The search covers 10 crystals that contain cobalt and looks for a volume per atom of 15.738 Å³ within 0.100 Å³. Each candidate is calculated in turn with EAM in LAMMPS.

The mean atomic mass of each candidate is already known:

| candidate | structure | mean atomic mass (u) |
|---|---|---|
| CoW15 | Pm-3m | 176.03 |
| Fe2CoNi5 | Pmmm | 58.01 |
| Co6PdPt | P4/mmm | 81.89 |
| Co2Au3 | R-3m | 141.76 |
| Fe2CoNi3Pd2 | C2/m | 69.94 |
| Fe4Co3Ni3Pd2 | P321 | 65.76 |
| Ta2Co3Mo3 | Amm2 | 103.32 |
| CoPd | Cmmm | 82.68 |
| FeCo6Pt7 | C2/m | 126.79 |
| CoW2Mo | Heusler | 130.64 |

In earlier results on crystals that contain cobalt, mean atomic masses and volumes per atom mostly rise together, a higher mean atomic mass going with a larger volume per atom. The search relies on this. Run 1: FeCo6Pt7, giving 12.869 Å³. This is too low, so the next candidate has a higher mean atomic mass: CoW15, with 176.03 u. It gives 15.700 Å³. This is the crystal being looked for. The search ends after two runs.